# Finding the pressure that sets the change in volume per atom of AlB3PN3 (Imm2)

This search looks for the pressure at which the change in volume per atom of AlB3PN3 (Imm2) comes to −5.69 %, within 0.30 %. Each run uses rev-vdW-DF2 in VASP. Only the values 1.5, 3, 4.5 and 6 GPa can be sampled in the calculations.

At 4.5 GPa, the first run gives −7.95 %.

This is too low. One run does not show which way to go, so a second run is made at 6 GPa. It gives −9.72 %.

The last two runs, joined by a straight line, point to about 2.6 GPa. At 3 GPa, the nearest available setting, the result is −5.86 %.

The target is reached at 3 GPa, where the value is −5.86 %. This took three runs.

The following table gives all runs above, in the sequence in which they were made.

| pressure (GPa) | change in volume (%) |
|---|---|
| 4.5 | −7.95 |
| 6 | −9.72 |
| 3 | −5.86 |